At which strain along [110] under uniaxial stress does the density of YScN2 (P4/mmm) reach 5.250 g/cm³, within 0.006 g/cm³? Calculations with PBEsol in VASP answer this. Only -1, 0, +1 and +2 % are possible as settings for the runs.

A first run at 0 % gives 5.232 g/cm³.

The current result is too low, and stretching a crystal usually lowers its density. The search therefore continues with -1 %, which gives 5.264 g/cm³.

The target of 5.250 g/cm³ lies between the results for -1 % and 0 %, which are neighbouring settings. Neither result is within the tolerance. The closer one is -1 %, with 5.264 g/cm³. A straight line between the two results reaches the target at about -0.6 %.